The aim of this part of the work was to locate the pressure for which the band gap of Li3P (P6_3/mmc) equals 0.51 eV within a tolerance of 0.02 eV. The calculations were carried out with LDA in ABINIT 10.8.3. Since runs are possible only at 0, 3, 6 and 9 GPa, the answer is restricted to these values.

An initial calculation at 6 GPa yields 0.29 eV. With the value below the target and only one run available, we probed the dependence with a calculation at 3 GPa, which gives 0.40 eV. A straight line through the last two results reaches the target at about 0.0 GPa. The nearest available setting is 0 GPa, which gives 0.51 eV. This value lies within the tolerance, so the search was complete after three runs.